**BiSb3S6 (single layer): band gap controlled by biaxial strain in its plane**

We look for the biaxial strain in its plane that brings the band gap of BiSb3S6 (single layer) to 0.615 eV, within 0.009 eV, using PW91 calculations in VASP. Relaxation of the structures was done first, with LDA. Runs are possible only at the following settings: -0.8, 0, +0.8 and +1.6 %.

The search starts at 0 %, which gives 0.717 eV.

The result exceeds the target. A second run, at +1.6 %, shows the direction and gives 0.611 eV.

This matches the target of 0.615 eV within the tolerance, so the search ends after two runs.